Matching a required effective hole mass among crystals of space group C2

Of 10 crystals of space group C2, one is sought whose effective hole mass comes to 1.904 mₑ, within 0.090 mₑ. Each candidate is calculated in turn with PBE in CP2K. The crystal structures were relaxed with PBEsol beforehand. The following table lists the band gap for every candidate, taken from earlier calculations.

| candidate | band gap (eV) |
|---|---|
| Si2GeSnO8 | 3.455 |
| TiSi2O6 | 4.289 |
| Hf2Si3PbN8 | 1.570 |
| Si3CO8 | 6.351 |
| Si2GeSn3N8 | 1.117 |
| Y2TaNbO8 | 3.633 |
| LiAgP2Se6 | 0.563 |
| ZnCd2S3 | 1.371 |
| LaYTaNbO8 | 3.633 |
| Al5Ga2As7 | 1.532 |

For crystals of space group C2, earlier results link a larger band gap to a larger effective hole mass in most cases. The choice of the next candidate follows this trend.

The calculation for Si3CO8 comes first and yields 2.138 mₑ.

Too high, so the search moves to a smaller band gap. The choice is TiSi2O6, with 4.289 eV, which gives 2.665 mₑ.

Against the rule of thumb, TiSi2O6 moved the result away from the target. The band gap alone does not decide the outcome. Since the value lies above the target, Si2GeSnO8 is chosen next for its smaller band gap of 3.455 eV. It yields 3.054 mₑ.

For Si2GeSnO8, the result moved the wrong way. The band gap is therefore not the only guide. To lower the result, a crystal with a smaller band gap is taken: ZnCd2S3 (1.371 eV). Its result is 0.335 mₑ.

This is too low, so the next candidate has a larger band gap: Hf2Si3PbN8, at 1.570 eV. It gives 1.872 mₑ.

This crystal meets the target of 1.904 mₑ within the tolerance and is the one that was looked for.